The question was which of 14 crystals that contain lithium came to an effective electron mass of 0.452 mₑ, within 0.040 mₑ. Candidates were calculated one after the other with PBEsol in FLEUR. Geometry: relaxed with PBE prior to the calculations recorded here. For each candidate the band gap had been calculated before. The table gives these values.

| candidate | structure | band gap (eV) |
|---|---|---|
| CsLi6BiO6 | R-3m | 1.438 |
| Na4LiF5 | I4/mmm | 5.980 |
| Cs2LiYCl6 | Fm-3m | 4.847 |
| LiPbI3 | cubic perovskite | 1.344 |
| Li2TaNbO6 | R-3 | 2.768 |
| NaLi7O4 | P-43m | 4.336 |
| LiBr | rock salt | 4.743 |
| BaLiBi | P-62m | 0.487 |
| KLi2AuO2 | I4mm | 2.630 |
| LiCuIBr | R3m | 1.088 |
| LiInTe2 | I4/mcm | 0.406 |
| Li2Te | antifluorite | 2.387 |
| LiBiO2 | R-3m | 1.092 |
| NaLiSiH6 | F-43m | 1.304 |

Among crystals that contain lithium, a larger band gap had mostly gone with a larger effective electron mass in earlier results. The search was steered by this.

Run 1 was on KLi2AuO2. The effective electron mass came to 1.156 mₑ. Since the value was too high, the next candidate needed a smaller band gap. BaLiBi, at 0.487 eV, was run and gave 0.097 mₑ. Linear estimate from the last two results: target at a band gap of about 1.205 eV. Closest remaining candidate was NaLiSiH6 (1.304 eV). Result: 0.471 mₑ. Its result lay within the tolerance, so this was the crystal looked for. The search ended after three runs.